## Searching crystals that contain phosphorus for a desired effective electron mass

Our target is an effective electron mass of 0.621 mₑ, within 0.020 mₑ, among 15 crystals that contain phosphorus. Candidates are calculated one at a time with GLLB-SC in GPAW 26.7.0. Structural relaxation was carried out separately, with PBEsol, ahead of these calculations. Earlier calculations give the minimum direct gap for every candidate, as summarised in the following table.

| candidate | structure | minimum direct gap (eV) |
|---|---|---|
| B3PN2 | I-4m2 | 2.4 |
| B2PN | I-42d | 3.6 |
| Ba2PCl | R-3m | 2.8 |
| GaInP2 | P-4m2 | 1.9 |
| Ca6SbPN2 | P4/mmm | 1.9 |
| Si2P2S | Cmc2_1 | 2.4 |
| GaBP2 | P3m1 | 1.4 |
| Zn2Sn2AsP3 | C2 | 1.3 |
| AlIn2AsP2 | Imm2 | 2.1 |
| Ru3OsP8 | C2/m | 1.5 |
| AlPO4 | I-4 | 10.3 |
| GaIn3P4 | P-43m | 1.7 |
| ZnGeP2 | I-42d | 2.2 |
| Ga3P2N | Cc | 2.0 |
| GaIn3P4 | Amm2 | 1.4 |

Earlier results for crystals that contain phosphorus show that those with a larger minimum direct gap mostly have a larger effective electron mass, and we use this to guide the choice among them. The search starts with B2PN, which gives 0.357 mₑ. To bring the result up, we pick a crystal with a larger minimum direct gap, namely AlPO4 (10.3 eV), and obtain 0.606 mₑ. This is close enough to 0.621 mₑ to satisfy the tolerance, and we take this crystal as the result.